For NiPd2RuSi4 (Pm), the strain along [100] under uniaxial stress is changed until the density comes to 7.283 g/cm³, within 0.005 g/cm³. Method: MACE-MPA-0. Program: MACE 0.3.16. Runs are available only at -2.4, -1.2, 0, +1.2 and +2.4 %.

First run: +1.2 %, giving 7.243 g/cm³. The value so far is too low. Since stretching a crystal usually lowers its density, the next setting is -1.2 %. It gives 7.292 g/cm³. The runs at -1.2 % and +1.2 % are on either side of the target. The next one is at 0 % and gives 7.268 g/cm³. Neither -1.2 % nor 0 % gives a result within the tolerance, though 7.283 g/cm³ lies between the two. The best available is -1.2 %, which gives 7.292 g/cm³. Interpolating linearly gives about -0.8 % for the target.